## Determination of the pressure that sets the lattice parameter a of W3MoO12 (P4mm)

The task is to find the pressure at which the lattice parameter a of W3MoO12 (P4mm) reaches 7.4765 Å, within 0.0080 Å. This is determined by calculations with LDA in SIESTA. Settings other than 0, 4, 8, 12 and 16 GPa cannot be run.

The first run, at 12 GPa, gives 7.3755 Å. The last value is too low. Because pressure usually shortens the lattice parameters, the search moves to 8 GPa. The result there is 7.4152 Å.

The linear estimate is 1.8 GPa. The next run is therefore at 0 GPa, and it gives 7.4911 Å. With the target between the values at 0 GPa and 8 GPa, the next setting is 4 GPa. The result is 7.4527 Å. No setting satisfies the tolerance. The neighbouring settings 0 GPa and 4 GPa bracket the target of 7.4765 Å, and of these 0 GPa comes closest, with 7.4911 Å. Interpolating linearly between them places 7.4765 Å at about 1.5 GPa.